BN (P-6m2): finding the pressure that gives a wanted minimum direct gap

This entry tracks a search for the pressure that brings the minimum direct gap of BN (P-6m2) to 3.82 eV, within 0.01 eV, using GFN1-xTB calculations in tblite. Calculations are available only at the following settings: 0, 1.5, 3 and 6 GPa.

At 0 GPa, the starting point, the result is 3.97 eV.

The first run sat at one end of the available settings and its value came out too high. That leaves only the settings on one side, so the next run uses 3 GPa, which gives 3.82 eV. This is within the tolerance of the target, so the search stops here after two runs.